Calculations with PBE in SIESTA 5.4.2 are made, candidate by candidate, to find which of 12 crystals that contain silver reaches a maximum zone-centre phonon frequency without LO shift of 251 cm⁻¹ within 20 cm⁻¹. For each candidate, the volume per atom has been obtained in earlier calculations. The values are as follows.

<table>
<tr><th>candidate</th><th>volume per atom (Å³)</th></tr>
<tr><td>CaZn2Ag (Heusler)</td><td>18.927</td></tr>
<tr><td>HfAgSn (half-Heusler)</td><td>25.160</td></tr>
<tr><td>LiAgO (P4/mmm)</td><td>12.529</td></tr>
<tr><td>K2AgSb (Cmcm)</td><td>34.877</td></tr>
<tr><td>RhAgO2 (R-3m)</td><td>13.237</td></tr>
<tr><td>ScAgO2 (R-3m)</td><td>14.233</td></tr>
<tr><td>AgCl (rock salt)</td><td>22.200</td></tr>
<tr><td>Ag3Pt (Cu3Au type)</td><td>17.233</td></tr>
<tr><td>Ag3Mo (Fm-3m)</td><td>17.276</td></tr>
<tr><td>AlNiAgRu (F-43m)</td><td>14.235</td></tr>
<tr><td>InAgO2 (R-3m)</td><td>15.634</td></tr>
<tr><td>LiScAg2Cl6 (Fm-3m)</td><td>23.731</td></tr>
</table>

Earlier results for crystals that contain silver show that those with a larger volume per atom mostly have a lower maximum zone-centre phonon frequency without LO shift. For crystals that contain silver, this is used to guide the choice.

For ScAgO2, the first candidate, a maximum zone-centre phonon frequency without LO shift of 608 cm⁻¹ is obtained.

A larger volume per atom is sought because the last value is too high. The candidate HfAgSn (25.160 Å³) is taken and gives 151 cm⁻¹.

A straight line through the last two results puts the target at a volume per atom of about 22.769 Å³. Of the remaining candidates, AgCl comes nearest (22.200 Å³) and gives 103 cm⁻¹.

Contrary to the rule of thumb, the value for AgCl lies further from the target. The volume per atom is therefore not the only factor, and the search goes on. A smaller volume per atom is sought because the last value is too low. The candidate Ag3Pt (17.233 Å³) is taken and gives 174 cm⁻¹.

With the result too low, AlNiAgRu is calculated next, as its volume per atom of 14.235 Å³ is smaller. The value obtained is 256 cm⁻¹.

This is the crystal that was looked for. The search is concluded after five runs.